### Finding the pressure that gives Na4Br3Cl (Pm-3m) a set maximum zone-centre phonon frequency without LO shift

We calculate the maximum zone-centre phonon frequency without LO shift of Na4Br3Cl (Pm-3m) with PBEsol in Quantum ESPRESSO at several values of the pressure until it equals 173.3 cm⁻¹ within 2.0 cm⁻¹. Runs are possible only at 0, 0.5, 1, 1.5 and 2 GPa.

Start at 0 GPa, which gives 165.2 cm⁻¹. Since the first run, at an end setting, already gave a value that is too low, only one side is left. Next: 1 GPa, giving 181.0 cm⁻¹.

A linear estimate puts the target at about 0.51 GPa, so 0.5 GPa is next and gives 173.5 cm⁻¹. This lies within the tolerance. Done after three runs.